# Which of the crystals that contain aluminium has the wanted band gap

Which of 10 crystals that contain aluminium has a band gap of 1.20 eV, within 0.10 eV? I calculated the band gap for one candidate at a time, using HSE06@PBE in GPAW. The structures used here were relaxed beforehand with PBEsol. For every candidate, the mean atomic mass is known in advance:

```
candidate           mean atomic mass (u)
AlGa3SbAsP2 (Aem2)                    62
AlBSbP (P3m1)                         48
Al3GaF12 (Im-3m)                      24
Al2GaIn2N5 (Cm)                       42
Al2BAs2P (I-4m2)                      41
Al8SbAs7 (Pmm2)                       54
ZnAlGaO4 (R3m)                        32
AlIn2SbP2 (I-4m2)                     73
AlIn3N4 (C2/m)                        53
Al5InSb6 (Pmm2)                       82
```

Earlier results for crystals that contain aluminium point to a rule that holds for most of them: a higher mean atomic mass goes with a smaller band gap. The candidates were picked on that basis.

First candidate: Al2GaIn2N5, giving 2.24 eV. The value is too high, so a higher mean atomic mass is needed. AlBSbP, at 48 u, gives 1.25 eV. This is the crystal in question. The search is finished after two runs.